Question: which of 11 crystals of space group Pm reaches a Debye temperature of 392.0 K, within 7.0 K? I compute candidates one by one using PET-OMat-S in UPET.

Known volumes per atom from earlier calculations, one per candidate:

| candidate | volume per atom (Å³) |
|---|---|
| Co2PdPtGe4 | 15.06 |
| ZrNiPt2Si4 | 15.60 |
| Co2Pt2SiSn3 | 17.72 |
| Zr2Hf4TiIrSi8 | 16.61 |
| AlGa2BiP4 | 23.18 |
| Al2GaTe2S2 | 26.50 |
| NiCuAg4Sn2 | 17.51 |
| Y3Sc3FeSbP | 22.78 |
| CoPt2IrSi4 | 14.26 |
| NiPdPt2Si4 | 14.48 |
| ZrHf3Si3Ge | 17.59 |

For crystals of space group Pm, earlier results show volume per atom and Debye temperature mostly moving in opposite directions: a larger volume per atom usually means a lower Debye temperature. I pick candidates accordingly.

1. I start with NiCuAg4Sn2, which gives 193.5 K.
2. The result is below the target. Next is CoPt2IrSi4, whose volume per atom is smaller at 14.26 Å³. It gives 387.3 K.

The result is close enough to 392.0 K. I take this crystal as the answer.